**Matching a maximum gap near the Fermi level specification within point defects in crystals that contain indium**

To find which of 11 point defects in crystals that contain indium reaches a maximum gap near the Fermi level of 2.303 eV (within 0.040 eV), candidates were run one by one with PBEsol in the unnamed plane-wave code.

The table below lists the distance to the site's neighbours of each candidate, taken from earlier calculations.

```
candidate   crystal structure                                                                defect  mean distance to neighbours (Å)
Sc2AlInO6                  R3                                            Ti-doped, cell of 40 atoms                             2.07
Mg2InAgTe4              I-42m                                            Sc-doped, cell of 40 atoms                             2.77
GaInSe2                     –                                     Hg-doped, sheet, cell of 32 atoms                             2.73
InGaZnO4                  R3m                                            Na-doped, cell of 49 atoms                             2.37
YAlGaInO6                  R3                                            Sn-doped, cell of 40 atoms                             2.24
MgInAg2F7                Imma                                            Cd-doped, cell of 44 atoms                             2.24
InAlN2                     Cm                                             O-doped, cell of 36 atoms                             2.08
InPS4                      C2  Si-doped, +0.75% biaxial strain in the (100) plane, cell of 30 atoms                             2.12
In2SeS2                    Cc                                                              12.5% Cl                             2.85
In2Si2O7                 C2/m                                                                25% Nb                             1.87
BaIn2O4                P2_1/m                                            Tl-doped, cell of 28 atoms                             2.30
```

Within point defects in crystals that contain indium, the distance to the site's neighbours and the maximum gap near the Fermi level have tended to move in opposite directions: those with a larger distance to the site's neighbours mostly have a smaller maximum gap near the Fermi level. This informs the choice. Run 1: O-doped InAlN2, with 0.891 eV. With the result too low, the search moves to In2Si2O7 with 25% Nb, whose distance to the site's neighbours is 1.87 Å, a smaller value. It yields 2.312 eV. Target of 2.303 eV met. This crystal is the one the search was after.